Screening crystals that contain magnesium for a target minimum direct gap

We searched among 12 crystals that contain magnesium for one with a minimum direct gap of 4.23 eV, within 0.10 eV, calculating the minimum direct gap with r2SCAN in GPAW for one candidate at a time. The geometries underlying these results were relaxed with PBEsol in a preceding step. Each candidate's mean atomic mass was known beforehand and is given in the table below.

```
candidate             mean atomic mass (u)
Mg3AsP (Cmme)                        35.76
MgZrB2O6 (R-3)                       23.31
MgZnTe2 (R3m)                        86.22
Mg2Si (antifluorite)                 25.56
MgO (wurtzite)                       20.15
Mg6SeS5 (P3m1)                       32.09
MgZnSe2 (P3m1)                       61.91
Mg3HgTe3S (P3m1)                     86.05
Mg2ZnCdO4 (P4/mmm)                   36.30
MgTa2O6 (P4_2/mnm)                   53.58
MgZnO2 (R-3m)                        30.42
Mg2BiCl (R3m)                        73.26
```

Among crystals that contain magnesium, earlier results indicate that a higher mean atomic mass is mostly accompanied by a smaller minimum direct gap. This relation was used to select the next candidate.

The initial calculation, for MgTa2O6, gives 3.43 eV. The value falls short of the target, and we therefore selected Mg2ZnCdO4, whose mean atomic mass of 36.30 u is lower. Its calculation gives 3.03 eV. The result for Mg2ZnCdO4 did not follow the expected trend and moved away from the target, a reminder that the mean atomic mass is not all that matters. The search went on from there. As the value lies below the target, the search continued with MgO, which has a lower mean atomic mass of 20.15 u and gives 4.19 eV. With agreement within the tolerance, this crystal is the one sought, found after three runs.